### Selecting from crystals that contain titanium by formation energy

Among 14 crystals that contain titanium, one with a formation energy of −2.80 eV/atom, within 0.10 eV/atom, is sought. The formation energy is obtained with PBE in CP2K, one candidate per run. The table lists the mean nearest-neighbour distance of each candidate, taken from earlier calculations.

```
candidate      structure  mean nearest-neighbour distance (Å)
TiWGe4            P4/mmm                               2.7409
Ti4Al2CN           P-3m1                               2.2840
Ti4Ni3Ir          P4/mmm                               2.6138
Ti2InS4I          P4/mmm                               2.4940
Hf2TiNbSi4          Pmmm                               2.6349
Ti2VSi6             Fmmm                               2.6012
TiCo6Mo           P4/mmm                               2.5198
Zr2HfTiN4             Cm                               2.2172
TiNbO4            Pmn2_1                               1.9915
TiSiO4            Pmn2_1                               1.8367
ZrTi2WN4           P-3m1                               2.1751
SrTiAl2O6         P4/mmm                               1.9802
TiTaSiGe              Pm                               2.5485
TiNiSi      half-Heusler                               2.4160
```

In earlier results for crystals that contain titanium, the mean nearest-neighbour distance and the formation energy mostly rise together: a larger mean nearest-neighbour distance comes with a higher formation energy. This is used to select candidates.

For the first candidate, TiCo6Mo, the formation energy comes out as −0.12 eV/atom. To bring the value down, SrTiAl2O6 is calculated next, with a smaller mean nearest-neighbour distance of 1.9802 Å. It yields −2.61 eV/atom. The result is too high, so the next candidate has a smaller mean nearest-neighbour distance: TiSiO4, at 1.8367 Å. It gives −2.74 eV/atom. With this result the target of −2.80 eV/atom is met, and the search stops after three runs.